### Finding the share of Si replaced by Ge that gives Ca3SiO (Imma) a chosen lattice parameter b

For Ca3SiO (Imma), we look for the share of Si replaced by Ge at which the lattice parameter b comes to 9.3385 Å, within 0.0009 Å. Each run is a calculation with PBEsol in VASP. Calculations are available only at the following settings: 0, 25, 50, 75 and 100 %.

Our starting point is 100 %, which gives 9.3511 Å. Since the first run already sat at one end of the range of settings and its value was too high, the remaining candidates all lie on one side of it. Of these, 50 % comes next, and it gives 9.3425 Å.

From a straight line through the two most recent results, the target lies at about 27 %. So the next run is at 25 %, the nearest available setting. It gives 9.3379 Å. The search therefore ends after three runs, since the result is within the tolerance.